The search concerns which of 14 crystals that contain oxygen has an elastic constant C44 of 21.1 GPa to within 4.0 GPa. Candidates are evaluated one by one using PBEsol in VASP.

The formation energy of each candidate, as known from earlier calculations, is listed in the following table.

\begin{tabular}{lrr}
\hline
candidate & structure & formation energy (eV/atom) \\
\hline
SnSO & P2\_13 & -0.8890 \\
V2Cd2O7 & Fd-3m & -1.9254 \\
Ca3MgO4 & P4/mmm & -2.9274 \\
Mg2GeO4 & P-3m1 & -2.3875 \\
Mg6WSO12 & R-3 & -2.3687 \\
SrPdO2 & P4/mmm & -1.7069 \\
K3Mo2ClO7 & P6\_3/mmc & -2.0999 \\
BaCaHf2O6 & P4/mmm & -3.4164 \\
PbSb2O6 & P-31m & -1.5175 \\
MgAl4HgO8 & F-43m & -2.6607 \\
Rb3NbO8 & I-42m & -1.4966 \\
YAl2InO6 & P-3m1 & -2.8571 \\
Li3NbO8 & I-42m & -1.4707 \\
Sc2TiBiO6 & R3 & -2.8322 \\
\hline
\end{tabular}

In previous results for crystals that contain oxygen, the formation energy and the elastic constant C44 tend to move in opposite directions, so a higher formation energy is taken to indicate a lower elastic constant C44 when candidates are selected.

The search begins with PbSb2O6, for which an elastic constant C44 of 40.5 GPa is calculated. The value exceeds the target, so a candidate with a higher formation energy is chosen. For SnSO (-0.8890 eV/atom), 19.0 GPa is obtained. With this value, the target of 21.1 GPa is reached, and this crystal was taken as the answer after two runs.